# Crystals that contain gallium screened for a given density

Which of 11 crystals that contain gallium has a density of 5.650 g/cm³, within 0.100 g/cm³? Candidates were calculated one at a time with PBEsol in VASP.

Each candidate's mean atomic mass, known beforehand, is given in the table below.

```
candidate         mean atomic mass (u)
V3Ga3N8 (P-6)                     33.9
GaTlTeSe (Fmmm)                  120.2
LiGa (Fd-3m)                      38.3
ScGa4In3N8 (P1)                   48.8
Ti4Ga2CN (P-3m1)                  44.6
LiGaCo2O4 (C2/m)                  32.3
Zn2Ga (I4/mmm)                    66.8
GaAl3N4 (Cc)                      25.8
GaCd2AuO4 (Aem2)                  69.4
LuAl2GaO6 (Cm)                    39.5
YGa3 (P6_3/mmc)                   74.5
```

The choice was guided by earlier results for crystals that contain gallium, in which a higher mean atomic mass mostly went with a higher density. The search began with GaAl3N4, which gave 4.014 g/cm³. Since the value fell short of the target, Zn2Ga, with its higher mean atomic mass of 66.8 u, was taken next, giving 7.291 g/cm³. Drawing a straight line through the last two results gave a mean atomic mass of about 46.3 u. Ti4Ga2CN, at 44.6 u, was closest among those left and gave 5.692 g/cm³. That result was within the tolerance, and the search among the crystals ended with this one.